At which pressure does the lattice parameter b of Pd4SiGe3 (Pm) reach 3.403 Å, to within 0.009 Å? Calculations with PBEsol in GPAW can answer that. Runs are possible at 0, 5, 10 and 20 GPa, and at no other settings.

Starting at 5 GPa, the calculation gives 3.443 Å. The result so far is too high, and physics points the way: pressure usually shortens the lattice parameters. Moving accordingly to 20 GPa gives 3.309 Å. Going by a straight line through the last two runs, the target should be near 9.5 GPa. The nearest setting, 10 GPa, produces 3.400 Å. Close enough: the search is complete.